Using PET-OMAD-S in UPET, we look for the biaxial strain in the (001) plane at which the volume per atom of Zn3CdTeSeS2 (Cm) equals 23.81 Å³ to within 0.02 Å³. Keep in mind that calculations are available only at 0, +0.5, +1 and +1.5 %, so the answer has to be one of these settings.

The calculation at 0 % comes out at 23.43 Å³. So far the result is too low. Recall that stretching a crystal usually gives it more volume. Following that, we try +0.5 % next and obtain 23.55 Å³. From the last two runs, a linear estimate gives roughly +1.58 %. The closest available choice is +1.5 %, where we find 23.81 Å³. This is within the tolerance, so the search stops here.